# Finding a crystal with a chosen formation energy among crystals that contain barium

Among 11 crystals that contain barium, we search for one whose formation energy is −0.70 eV/atom within 0.10 eV/atom. The candidates are calculated one by one with PBEsol, using VASP 6.6.1. We start from results that are already available. Earlier calculations give the following values of volume per atom for the candidates.

```json
[
  {"candidate": "BaPtBi", "structure": "P2_13", "volume per atom (Å³)": 31.58},
  {"candidate": "BaPd2TeC", "structure": "P4mm", "volume per atom (Å³)": 20.60},
  {"candidate": "BaZrGa6", "structure": "P4/mmm", "volume per atom (Å³)": 20.21},
  {"candidate": "BaHfCuO4", "structure": "I4mm", "volume per atom (Å³)": 13.15},
  {"candidate": "BaAlBO3F2", "structure": "P-62c", "volume per atom (Å³)": 11.92},
  {"candidate": "BaSrHfPbO6", "structure": "F-43m", "volume per atom (Å³)": 14.68},
  {"candidate": "BaCaPd4As4", "structure": "I4/mmm", "volume per atom (Å³)": 19.87},
  {"candidate": "BaCa2Ti3O9", "structure": "Cmmm", "volume per atom (Å³)": 11.79},
  {"candidate": "Ba2SrSeO6", "structure": "Fm-3m", "volume per atom (Å³)": 14.52},
  {"candidate": "BaCuSF", "structure": "P4/nmm", "volume per atom (Å³)": 18.24},
  {"candidate": "Ba2HfTiO6", "structure": "P4/mmm", "volume per atom (Å³)": 13.48}
]
```

Among crystals that contain barium, a larger volume per atom mostly goes with a higher formation energy, according to earlier results. This guided which candidate to try next.

1. Our first candidate, BaCa2Ti3O9, gives a formation energy of −3.21 eV/atom.
2. To bring the value up, we take BaPd2TeC, which has a larger volume per atom (20.60 Å³). This gives −0.09 eV/atom.
3. A linear estimate from the last two results gives a volume per atom of about 18.88 Å³. The closest remaining candidate is BaCuSF, at 18.24 Å³. It gives −2.11 eV/atom.
4. The next candidate is chosen with a straight line through the last two results, which meets the target at a volume per atom of about 19.89 Å³. This is closest to BaCaPd4As4 (19.87 Å³), which gives −0.73 eV/atom.

That matches the target of −0.70 eV/atom, and the search stops after four runs.